Problem: which of 14 crystals that contain hafnium has a band gap of 5.0 eV, within 0.2 eV? The band gap is calculated with RPBE in GPAW 26.7.0, one candidate at a time. All structures come from an earlier relaxation with PBE, a different method.

Known in advance is the mean atomic mass of every candidate:

```
candidate   structure  mean atomic mass (u)
Hf2SiGeO8        Immm                    49
ZrHfPb2O6        P4mm                    78
HfSi3O8            P3                    33
HfGeO4           Cmmm                    53
HfAl          WC type                   103
HfMo3N4          P2/m                    65
Zr2HfGeSe8      P-42m                    89
HfSiO4           Cmmm                    45
Hf4AlGa          I422                   135
Zr3HfO8         P-4m2                    48
KHf2AlS5O        Amm2                    60
HfMoC            P3m1                    95
Ba2HfTiO6       Fm-3m                    60
HfSnS4           Cmmm                    71
```

Guide for the choice: in earlier results for crystals that contain hafnium, the band gap is mostly smaller where the mean atomic mass is higher.

Starting with Zr2HfGeSe8, the result is 0.2 eV.

To bring the value up, HfSiO4 is taken next, since its mean atomic mass is lower (45 u). The result is 1.9 eV.

The result lies below the target, so HfSi3O8, whose mean atomic mass is lower at 33 u, is tried. It gives 5.1 eV.

The search therefore ends here, after three runs, with the crystal that reaches 5.0 eV.